Finding the biaxial strain in the (0001) plane that gives Ti3Co3Si2Ge (P-62m) a specified in-plane stress

This problem asks for the biaxial strain in the (0001) plane that brings the in-plane stress of Ti3Co3Si2Ge (P-62m) to 2.169 GPa, within 0.400 GPa. Each run is a PBE calculation in GPAW. Runs are possible at -1.6, -0.8, +0.8 and +1.6 %, and at no intermediate or other setting.

A first run is made at +1.6 %. It gives 3.992 GPa. With the value too high, the choice of the next setting follows from physics: more stretching needs more tensile stress. The run at +0.8 % gives 2.102 GPa. This result is acceptable within the tolerance, which ends the search.